Finding a target density among crystals of space group Cmce

The task: find, among 11 crystals of space group Cmce, a crystal whose density equals 4.6 g/cm³ to within 0.4 g/cm³. PBE calculations in the unnamed plane-wave code handle one candidate at a time. For each candidate, the mean atomic mass is already known:

```
candidate,mean atomic mass (u)
Ti,47.87
Hf4N,145.59
Sc,44.96
Ge,72.63
N,14.01
K,39.10
PbO2,79.73
Sb,121.76
Te,127.60
C,12.01
O,16.00
```

To choose candidates, we use a trend from earlier results: among crystals of space group Cmce, a higher mean atomic mass mostly comes with a higher density. Hf4N comes first. Its density is 12.9 g/cm³. The value lies above the target, so the next candidate has a lower mean atomic mass: K at 39.10 u, giving 0.8 g/cm³. Fitting a straight line to the last two results places the target at a mean atomic mass of about 72.54 u. Ge, at 72.63 u, is the closest of those left, and its result is 5.6 g/cm³. That is too high, so we take a crystal with a lower mean atomic mass: Ti, with 47.87 u. It gives 4.5 g/cm³. That matches the target 4.6 g/cm³ within the tolerance, and the search stops at this crystal after four runs.